**Finding the strain along [110] under uniaxial stress that gives SnPb3Te3Se (P4/mmm) a chosen density**

The goal is to find the strain along [110] under uniaxial stress that gives SnPb3Te3Se (P4/mmm) a density of 7.95 g/cm³, within 0.01 g/cm³. Calculations with PBEsol in GPAW are used for this. The calculations can only be done at -1, -0.5, 0, +0.5 and +1 %.

A first run is made at -1 %. It gives 8.03 g/cm³.

So far the result is too high. Since stretching a crystal usually lowers its density, the next setting should be 0 %. The run with 0 % gives 7.95 g/cm³.

This is within the tolerance. The search is complete.